One candidate at a time, calculations with PET-OMAD-S in UPET 0.3.1 determine the volume per atom until one of 13 crystals that contain sulfur gives 25.369 Å³ within 0.400 Å³. For every candidate, the mean atomic mass is already known and appears in the table.

```
candidate     structure  mean atomic mass (u)
Ti5TlS8            C2/m                    50
ZnCd3SeS3            Cm                    72
Zn4PbSe2S3         I4mm                    72
Al2HgS4          spinel                    55
In2TeS             R-3m                    97
Mg2ZrTiS6            R3                    38
NaSbS2             C2/m                    52
KCu4S3           P4/mmm                    49
Cd8Te3SeS4         P3m1                    93
SnPb3Se2S2         Cmmm                   120
Ga4Cu2P2Se3S         C2                    61
NbMoS4             Cmmm                    53
Mg2Zn2TeS3         P3m1                    50
```

Earlier results for crystals that contain sulfur show that those with a higher mean atomic mass mostly have a larger volume per atom. This guides the choice of candidates. Mg2ZrTiS6 comes first and gives 19.653 Å³. That is too low, so the next candidate has a higher mean atomic mass: ZnCd3SeS3, with a mean atomic mass of 72 u. It gives 24.074 Å³. The value is too low, so In2TeS, with a higher mean atomic mass of 97 u, comes next and gives 25.390 Å³. This matches the target of 25.369 Å³, and the search ends after three runs.